Which biaxial strain in the (0001) plane gives CaGe2 (P6_3mc) the density we want?

The goal is to find the biaxial strain in the (0001) plane that brings the density of CaGe2 (P6_3mc) to 4.21 g/cm³, with a tolerance of 0.01 g/cm³. Each run is a PBE calculation in VASP. The settings you can choose from are 0, +1, +2 and +3 %, and nothing in between can be run.

The first run, at 0 %, gives 4.24 g/cm³. At this point the result is too high, and stretching a crystal usually lowers its density. The search therefore continues with +1 %, which yields 4.19 g/cm³. Between 0 % and +1 % there is no other setting to try, and the target of 4.21 g/cm³ falls between their results. Neither result is within the tolerance. We report +1 % as the closest, with 4.19 g/cm³, and note that a straight line between the two results crosses 4.21 g/cm³ at about +0.6 %.